The task is to find the biaxial strain in the (010) plane at which AlAuSb4O12 (P2/m) has a mean nearest-neighbour distance of 1.988 Å, within 0.001 Å, using PET-MAD-S 1.6 in UPET 0.3.1. Calculations are available only at -1.6, -0.8, 0, +0.8 and +1.6 %.

At 0 %, the first run gives 2.002 Å. The value so far is too high. Since stretching a crystal usually moves its atoms apart, the next setting is −1.6 %, which gives 1.989 Å. This is within the tolerance, so the search ends after two runs.